## Finding a crystal with a given elastic constant C12 among crystals of space group P-3m1

Which of 14 crystals of space group P-3m1 has an elastic constant C12 of 49 GPa, within 1 GPa? To find out, we calculate the elastic constant C12 with rev-vdW-DF2 in CP2K for one candidate after another.

Earlier calculations give the volume per atom for every candidate, as shown in the following table.

```
candidate  volume per atom (Å³)
PtSnS4                   20.856
CdBi4Te7                 34.686
BaMg2Sb2                 33.273
Sc4GeTe7                 29.779
TiSeS                    20.482
Sc2AlN3                  10.387
WSeS                     19.517
Sr2Bi2Se5                30.354
HfSnS4                   22.628
HfSeS                    23.582
Ba2Bi2Se5                32.766
MoSeS                    19.577
HfSnSe4                  26.297
Cd2Bi2Se5                26.950
```

Earlier results for crystals of space group P-3m1 show that those with a larger volume per atom mostly have a lower elastic constant C12. This guides the choice of the next candidate.

We start with HfSnSe4. Its elastic constant C12 is 26 GPa.

Since the value falls short of the target, TiSeS was taken next because of its smaller volume per atom of 20.482 Å³. The result is 46 GPa.

Drawing a straight line through the last two results, we expect the target near a volume per atom of 19.610 Å³. MoSeS, with 19.577 Å³, is the nearest remaining candidate and gives 48 GPa.

That matches the target of 49 GPa, so this crystal is the one sought.